Biaxial strain in the (100) plane as a handle on the density of SrZrAl6O12 (C2)

At which biaxial strain in the (100) plane does the density of SrZrAl6O12 (C2) come to 3.53 g/cm³, within 0.01 g/cm³? Calculations with PBE in GPAW answer this. The settings that can be run are -3, -2, -1 and 0 %, and nothing in between.

At -1 %, the first run gives 3.58 g/cm³. So far the result is too high, and it is known that stretching a crystal usually lowers its density. The search therefore continues with 0 % and obtains 3.52 g/cm³. This result lies within the tolerance, and the search ends here.